# The effective electron mass across crystals that contain indium: a search for a set value

The task is to find which of 11 crystals that contain indium has an effective electron mass of 0.31 mₑ, within 0.02 mₑ. The effective electron mass is calculated for one candidate at a time with LAK in VASP 6.6.1. The calculations used structures previously relaxed with PBEsol.

Values of minimum direct gap for the candidates, as obtained in earlier calculations, are collected below.

```
candidate   structure  minimum direct gap (eV)
Ba2In2O5         Ima2                      1.6
Y2GaInN4          R3m                      1.9
In4As3P           R3m                      0.8
Al7InN8          P3m1                      2.1
In7AsP6           R3m                      1.3
ScGa2InO6       P-3m1                      3.2
Sc5GaIn2N8         Cm                      1.7
ScGaInN3           Cm                      2.1
InTl2I3          Cmmm                      1.9
AlIn2AsP2        P3m1                      1.6
Al2GaInN4        P3m1                      2.0
```

Earlier results show that for crystals that contain indium the effective electron mass is mostly larger when the minimum direct gap is larger. The choice of candidates follows this trend.

For the first candidate, In7AsP6, the effective electron mass comes out as 0.10 mₑ.

The result is too low. The next candidate therefore has a larger minimum direct gap: Al7InN8, at 2.1 eV, which gives 0.62 mₑ.

With the value too high, the next choice is Ba2In2O5, whose minimum direct gap of 1.6 eV is smaller. The calculation gives 0.31 mₑ.

This meets the target within the tolerance, and the crystal sought is thus identified.